## Finding the share of S replaced by I that gives ZrPtSe2S2 (sheet) a chosen gap between filled and empty levels

Using PBEsol in CP2K 2026.2, we search for the share of S replaced by I that gives ZrPtSe2S2 (sheet) a gap between filled and empty levels of 0.16 eV, within 0.02 eV. All structures used here had first been relaxed with r2SCAN. At settings other than 0, 8.33, 12.5 and 25 %, no runs could be done.

The search begins at 25 %, and the result there is 0.00 eV. With the first run at the limit of the range and its value too low, only the settings on the far side were left to try. 8.33 % came next and gave 0.16 eV. This meets the target within the tolerance, which ended the search.